Runs with PBEsol in VASP search for the strain along [100] under uniaxial stress that brings the transverse strain of CoNi3O4 (P2/m) to 0.59 %, within 0.06 %. Runs are possible only at -1.5, -0.75, +0.75 and +1.5 %.

Starting at +1.5 % yields -0.58 %. Current value: too low. It is known that a crystal that is stretched in one direction usually shrinks across it. Accordingly, -0.75 % comes next and gives 0.29 %. From the last two runs, a linear estimate gives roughly -1.53 %. -1.5 % is the nearest setting on offer, and it yields 0.58 %. Here the search ends, since the result is within the tolerance.